# Finding the biaxial strain in the (010) plane that gives W3MoS8 (Imm2) a wanted volume per atom

At which biaxial strain in the (010) plane does the volume per atom of W3MoS8 (Imm2) reach 16.78 Å³, within 0.04 Å³? We answer this with PET-OMAD-S+D3(BJ) calculations in UPET. Keep in mind that runs can be done at 0, +0.75, +1.5 and +2.25 % and nowhere in between.

At +2.25 %, the first result is 17.07 Å³. The value is too high. Since stretching a crystal usually gives it more volume, the next setting to try is +0.75 %, which gives 16.67 Å³. Draw a straight line through the last two results: it hits the target near +1.16 %. The nearest setting we can use is +1.5 %, and it gives 16.87 Å³. The target 16.78 Å³ falls between the results of the neighbouring settings +0.75 % and +1.5 %. Both are outside the tolerance, so no setting succeeds. The nearest is +1.5 % with 16.87 Å³, and a line through both results crosses the target at roughly +1.16 %.